At which strain along [001] under uniaxial stress does Ba2ZrTiO6 (P4/mmm) reach a mean nearest-neighbour distance of 2.1736 Å, within 0.0007 Å? r2SCAN+rVV10 calculations in the unnamed code answer this. Only the settings 0, +1, +2 and +3 % are available for runs.

First, at +1 %, the result is 2.1786 Å. Stretching a crystal usually moves its atoms apart. With the value too high, the search moves to 0 %, which gives 2.1739 Å. This matches 2.1736 Å within the tolerance. The search ends after two runs.